Crystals that contain nitrogen: looking for a suitable minimum direct gap

To find a crystal with a minimum direct gap of 2.37 eV (within 0.10 eV) among 11 crystals that contain nitrogen, I ran revPBE calculations in FLEUR, one candidate after another. The crystal structures themselves come from an earlier relaxation with PBE.

We already have the mean atomic mass for all of them, as listed here.

| candidate | structure | mean atomic mass (u) |
|---|---|---|
| ScAlN2 | P3m1 | 25.0 |
| ScGaN2 | Pmmn | 35.7 |
| Si3N4 | P6_3/m | 20.0 |
| YGa2N3 | Cmcm | 45.1 |
| Sc5Al3N8 | P2/m | 26.1 |
| InAlN2 | P3m1 | 42.5 |
| Sc2GaN3 | Immm | 33.6 |
| Al3InN4 | P-43m | 31.5 |
| GaAlN2 | R3m | 31.2 |
| AlGa4N5 | I-4m2 | 37.6 |
| Sc3InN4 | C2/m | 38.2 |

Past results for crystals that contain nitrogen show the mean atomic mass and minimum direct gap moving in opposite directions for the most part, with a higher mean atomic mass generally meaning a smaller minimum direct gap. That shaped the order of the search.

1. AlGa4N5 was calculated first and gave a minimum direct gap of 1.97 eV.
2. That is too low, so the next candidate had a lower mean atomic mass: ScGaN2, at 35.7 u. It gave 1.57 eV.
3. The result for ScGaN2 moved away from the target, against the rule of thumb, so the mean atomic mass is clearly not all that counts. Being below the target, this pointed towards a lower mean atomic mass, so I took GaAlN2 next, with a mean atomic mass of 31.2 u, and got 2.56 eV.
4. Fitting a straight line to the last two results gives a mean atomic mass of 32.1 u or so for the target. Among the rest, Al3InN4 is closest at 31.5 u, and its value came to 2.44 eV.

So this is the crystal in question, and the search ended after four runs.